Search over biaxial strain in the (001) plane for a target volume per atom of YSc2InN4 (P2/m)

Which biaxial strain in the (001) plane gives YSc2InN4 (P2/m) a volume per atom of 12.262 Å³ within 0.030 Å³? Calculations with PET-OMAD-S in UPET answer this. Calculations are available only at 0, +1.2, +2.4 and +3.6 %.

At +2.4 %, the first calculation yields 12.704 Å³. The search moves to 0 %, because the value is too high and stretching a crystal usually gives it more volume. The result there is 12.273 Å³. This is within the tolerance, so the search ends after two runs.